## Target density of AlCu (WC type): search over the biaxial strain in the (0001) plane

At which biaxial strain in the (0001) plane does AlCu (WC type) reach a density of 5.77 g/cm³, within 0.01 g/cm³? This is answered with LDA calculations in VASP. Only the settings 0, +0.8, +1.6 and +2.4 % are available for calculation.

Starting at 0 %, the result is 5.84 g/cm³. The last result was too high. The relevant physical fact is that stretching a crystal usually lowers its density. Accordingly, +1.6 % was chosen next. This run gave 5.72 g/cm³.

Drawing a straight line through the last two runs gives about +0.93 %. At +0.8 %, the nearest available setting, the result is 5.77 g/cm³. This result matches the target of 5.77 g/cm³ within the tolerance. The search ends here, after three runs.

The table below summarizes the runs described above in their original sequence.

| strain (%) | density (g/cm³) |
|---|---|
| 0 | 5.84 |
| 1.6 | 5.72 |
| 0.8 | 5.77 |